# Picking one of the crystals of space group I4/mmm by its linear thermal expansion coefficient at 300 K

Task: which of 16 crystals of space group I4/mmm has a linear thermal expansion coefficient at 300 K of 5.69 ×10⁻⁶/K, within 0.90 ×10⁻⁶/K? We calculate the linear thermal expansion coefficient at 300 K with PET-OMAD-S in UPET 0.3.1, one candidate at a time. Earlier calculations give the Debye temperature of each candidate. The table lists them.

| candidate | elastic Debye temperature (K) |
|---|---|
| TaAs2 | 357 |
| SrCd2Si2 | 262 |
| InAu2 | 103 |
| BaFe2P2 | 383 |
| W2Mo | 348 |
| K2HgO2 | 208 |
| Na2HgO2 | 287 |
| YSc2N3 | 769 |
| KRh2P2 | 325 |
| TlCu2S2 | 207 |
| Ti2VCN2 | 883 |
| CaRh2P2 | 450 |
| Sc3GaN4 | 805 |
| Cs2HgO2 | 141 |
| Rb2HgO2 | 172 |
| CaRh2Si2 | 446 |

For crystals of space group I4/mmm, earlier results show that a higher Debye temperature mostly goes with a smaller linear thermal expansion coefficient at 300 K. We use this to pick the next candidate. For TlCu2S2, the first candidate, the linear thermal expansion coefficient at 300 K is 25.11 ×10⁻⁶/K. This is too high. So we pick a crystal with a higher Debye temperature: YSc2N3, with 769 K. It gives 9.44 ×10⁻⁶/K. The result is too high. Next comes a crystal with a higher Debye temperature. We take Ti2VCN2 (883 K) and get 5.38 ×10⁻⁶/K. This is the crystal we were looking for.